An effective hole mass of 1.55 mₑ, within 0.06 mₑ, is wanted from one of 13 crystals of four elements. Calculations with r2SCAN in the unnamed plane-wave code test the candidates one after another.

From earlier calculations, the candidates have these minimum direct gaps:

\begin{tabular}{lr}
\hline
candidate & minimum direct gap (eV) \\
\hline
LiAl2AgS4 (I-4) & 3.54 \\
YGa2InN4 (Cm) & 1.44 \\
Zn2AlInO5 (P6\_3/mmc) & 2.15 \\
SrMoTeO6 (P312) & 1.39 \\
ZnCdHgS3 (Imm2) & 1.05 \\
HgPb2SeS2 (P-3m1) & 0.94 \\
YScIn2N4 (R-3m) & 2.38 \\
Sr2Sb2S3O2 (C2/m) & 1.44 \\
HfTiNi2Sn2 (Pmn2\_1) & 0.52 \\
BaSn2PbO6 (Amm2) & 2.50 \\
LaScAl2O6 (P-3m1) & 4.24 \\
ZnCd3Hg2Te6 (P3m1) & 0.50 \\
Ga2In3As2P3 (Imm2) & 0.79 \\
\hline
\end{tabular}

Among crystals of four elements, those with a larger minimum direct gap mostly have a larger effective hole mass, according to earlier results. The search follows this.

First comes BaSn2PbO6, with a result of 1.43 mₑ. The result falls short of the target, so a larger minimum direct gap is needed. LiAl2AgS4 has 3.54 eV and gives 1.59 mₑ. LiAl2AgS4 gives 1.59 mₑ, close enough to 1.55 mₑ. The search ends after two runs.